Among 8 crystals of space group P-42_1m, I searched for one with an effective hole mass of 1.564 mₑ, within 0.030 mₑ. The calculations used PBE in Quantum ESPRESSO, one candidate per run. Earlier calculations give the band gap of each candidate. Here they are:

\begin{tabular}{lr}
\hline
candidate & band gap (eV) \\
\hline
TiSiO4 & 1.61 \\
HfSiO4 & 3.22 \\
HfGeO4 & 2.28 \\
HfSnO4 & 2.39 \\
ZrTiO4 & 2.33 \\
WSe3 & 0.58 \\
Mg2Zn2TeSe2S & 1.72 \\
HgWTeO6 & 2.30 \\
\hline
\end{tabular}

Among crystals of space group P-42_1m, a larger band gap mostly goes with a larger effective hole mass. That is what earlier results show. It guided my choice here. I started with ZrTiO4, which gives 2.621 mₑ. The value is too high. Next came WSe3, with a smaller band gap of 0.58 eV. That gives 1.550 mₑ. So this is the crystal that meets 1.564 mₑ.